Which of the crystals of 5 elements reaches a target band gap

We search among 13 crystals of 5 elements for one with a band gap of 2.74 eV within 0.10 eV, computing one candidate at a time with LDA in CP2K 2026.2. We take the crystal structures as relaxed with r2SCAN and do not relax them again.

The following table gives the known mean atomic mass of each candidate:

```json
[
  {"candidate": "CuAgGe2P2S2 (Pm)", "mean atomic mass (u)": 55.3},
  {"candidate": "KMnCO3F (P-6m2)", "mean atomic mass (u)": 24.7},
  {"candidate": "ZnCu2GeTe2Se2 (P1)", "mean atomic mass (u)": 84.8},
  {"candidate": "CaMg2ZnCd2S6 (Cm)", "mean atomic mass (u)": 47.6},
  {"candidate": "Al2GaInSbAs3 (Cm)", "mean atomic mass (u)": 73.1},
  {"candidate": "Rb2NaTi2AgO6 (C2)", "mean atomic mass (u)": 41.1},
  {"candidate": "MgAl2Ga2CdO8 (Imm2)", "mean atomic mass (u)": 32.7},
  {"candidate": "KLaZrSnO6 (I-4)", "mean atomic mass (u)": 48.4},
  {"candidate": "ScAl2Ga2InN6 (Cm)", "mean atomic mass (u)": 36.4},
  {"candidate": "MgZn5TeSe3S2 (Pm)", "mean atomic mass (u)": 65.0},
  {"candidate": "Zn4SiGeSn2N8 (P1)", "mean atomic mass (u)": 44.5},
  {"candidate": "TiZnCu2Se2S2 (Aem2)", "mean atomic mass (u)": 57.8},
  {"candidate": "Al2GaInTe3Se (Immm)", "mean atomic mass (u)": 87.5}
]
```

Among crystals of 5 elements, a higher mean atomic mass has mostly gone together with a smaller band gap in earlier results, and the search makes use of this. We start with ZnCu2GeTe2Se2. The calculation gives 0.00 eV. Since the result is too low, we go to a lower mean atomic mass: Rb2NaTi2AgO6, at 41.1 u, gives 2.18 eV. A straight line through the last two results puts the target at a mean atomic mass of about 29.9 u. Among the remaining candidates MgAl2Ga2CdO8 comes nearest (32.7 u), and it gives 2.77 eV. The result lies within the tolerance. We take this crystal as the answer and end the search.